## Finding the biaxial strain in the (10-10) plane that gives LaCrGe3 (P6_3/mmc) the wanted maximum atomic spin moment

For LaCrGe3 (P6_3/mmc), I'm looking for the biaxial strain in the (10-10) plane that gives a maximum atomic spin moment of 1.69 μB ± 0.02 μB, using PBEsol in CP2K. For this check, the available settings are -3, -1.5, 0, +1.5 and +3 %, so the answer has to come from one of those.

First run at +3 %: 1.91 μB. The value from the first run is too high, and that run used the end setting of the range. So the only settings worth trying are on the opposite side. With 0 % the result is 1.68 μB. That is within the tolerance, so the search stops here. If one wanted exactly 1.69 μB, interpolation points to about +0.13 %.